The question addressed is which of 9 crystals that contain silicon has a minimum optical phonon frequency of 68.89 cm⁻¹, within 8.00 cm⁻¹. The minimum optical phonon frequency is calculated one candidate at a time with r2SCAN in GPAW 26.7.0. Below, the candidates are listed together with their bulk modulus, known from earlier calculations.

| candidate | bulk modulus (GPa) |
|---|---|
| SiGe (Pmm2) | 84.8 |
| Si3Sn (P3m1) | 76.4 |
| WSi2 (I4/mmm) | 230.8 |
| HfNiSi (half-Heusler) | 167.2 |
| Si11Ge (Pmm2) | 94.7 |
| SiGe (Pmma) | 85.0 |
| SiGe (P-3m1) | 85.0 |
| CdAg2SiS4 (I-42m) | 63.9 |
| ZnSiBiSb (I2_12_12_1) | 51.5 |

In choosing candidates, use is made of earlier results for crystals that contain silicon, in which a higher minimum optical phonon frequency was mostly found where the bulk modulus was higher.

A first calculation was made for SiGe (Pmma), giving 107.79 cm⁻¹. Since the result was too high, CdAg2SiS4 was chosen next for its lower bulk modulus of 63.9 GPa. A value of 35.62 cm⁻¹ was obtained. Drawing a straight line through the last two results gives a bulk modulus of about 73.6 GPa for the target. Among those left, Si3Sn (76.4 GPa) is nearest, and it yielded 74.00 cm⁻¹. The result matches the target, 68.89 cm⁻¹, and this crystal is accepted. The search is completed after three runs.